For NiAuSn2 (P-6m2), the density should reach 10.209 g/cm³, within 0.020 g/cm³. The biaxial strain in the (0001) plane needed is found with PBE in VASP 6.6.1. The choice is limited to -3.6, -2.4, -1.2 and 0 %, since runs are possible only there.

The search starts at 0 %, which gives 10.041 g/cm³.

So far the result is too low, and stretching a crystal usually lowers its density. The search therefore continues with -1.2 %, giving 10.164 g/cm³.

Right direction, not far enough: the next run, at -2.4 %, gives 10.278 g/cm³.

The neighbouring settings -2.4 % and -1.2 % bracket the target of 10.209 g/cm³, but neither result lies within the tolerance. The closest is -1.2 %, with 10.164 g/cm³. A straight line between the two results reaches the target at about -1.7 %.